The question is which of 11 films with (11-20) faces that contain selenium reaches an ionisation energy of 6.153 eV, with a tolerance of 0.070 eV. Candidates are calculated individually with HSE06@PBE in GPAW. The calculations use geometries relaxed earlier with PBEsol. The band gap of each candidate is known from earlier calculations and is listed below.

| candidate | crystal structure | film | band gap (eV) |
|---|---|---|---|
| MgCdSe2(11-20) | P3m1 | 8.5 Å | 2.887 |
| TlBiTeSe(11-20) | R3m | 4.4 Å | 1.779 |
| Sn2SeS(11-20) | R-3m | 8.3 Å | 1.211 |
| Zn2TeSe(11-20) | P3m1 | 6.2 Å | 2.949 |
| CdPbSe2(11-20) | R-3m | 6.2 Å | 0.802 |
| ZnCdTeSe(11-20) | P3m1 | 4.3 Å | 3.216 |
| SnPbSe2(11-20) | R-3m | 8.5 Å | 1.243 |
| Ge2SnTe2Se(11-20) | P3m1 | 6.3 Å | 0.634 |
| GeSe(11-20) | R3m | 7.8 Å | 1.116 |
| NaBiSeS(11-20) | R3m | 4.1 Å | 2.917 |
| ZnCd3Se4(11-20) | P3m1 | 8.4 Å | 2.504 |

Among films with (11-20) faces that contain selenium, a larger band gap has mostly gone with a higher ionisation energy in earlier results. The choice of candidates follows this trend.

Starting with ZnCdTeSe(11-20), the result is 6.305 eV. The value exceeds the target, so the search moves to a smaller band gap. Zn2TeSe(11-20), at 2.949 eV, gives 6.154 eV. This crystal is the one that was looked for, and the search ends here.